We want the biaxial strain in the (001) plane at which ZnS (zinc blende) has a band gap of 2.015 eV, give or take 0.010 eV. To find it we run PBEsol calculations with VASP. What we have to work with is a fixed set of settings, namely 0, +0.8, +1.6 and +2.4 %.

The first run is at 0 %, and it comes out at 2.087 eV. The first run lay at the limit of the available settings, and its value is too high. Of the settings left, +1.6 % is taken next. The result is 1.953 eV. Drawing a straight line through the last two points puts the target near +0.86 %, so we go to +0.8 %, the closest available setting, and get 2.018 eV. That is within the tolerance of the target, so the search stops here.